### Looking through crystals with the zinc-blende structure for the right Debye temperature

Which of these 13 crystals with the zinc-blende structure has a Debye temperature of 128 K, within 20 K? We calculate the Debye temperature one candidate at a time with MACE-MPA-0 in MACE 0.3.16. Earlier calculations already give the volume per atom of each candidate, listed below.

```
candidate  volume per atom (Å³)
ZrC                        16.3
ScN                        14.7
BeSe                       17.8
InSb                       36.1
GeC                        12.4
ZnSe                       23.7
HgTe                       37.1
InP                        26.7
InBi                       39.2
SrO                        22.7
AlSb                       29.9
MgS                        23.2
MgO                        12.2
```

For crystals with the zinc-blende structure, past results suggest that a lower Debye temperature usually comes with a larger volume per atom. We pick candidates with that in mind.

1. The first candidate is ScN, and it gives 479 K.
2. To bring the value down to the target, we chose a crystal with a larger volume per atom, namely HgTe at 37.1 Å³. The result is 141 K.

That matches the target of 128 K, so this crystal is our answer and the search is done.